## Search over pressure for a chosen lattice parameter c of AlCu2Ag (R-3m)

A lattice parameter c of 20.205 Å, within 0.040 Å, is targeted for AlCu2Ag (R-3m) by varying the pressure. All runs were made in UPET with PET-MAD-S 1.6. Only a fixed set of settings can be used for the runs, namely 0, 4, 8 and 16 GPa.

The first run, at 4 GPa, gives 20.669 Å. The value so far is too high. Since pressure usually shortens the lattice parameters, the next run uses 16 GPa, which gives 20.177 Å. The target of 20.205 Å is thus met within tolerance, and the search stops here.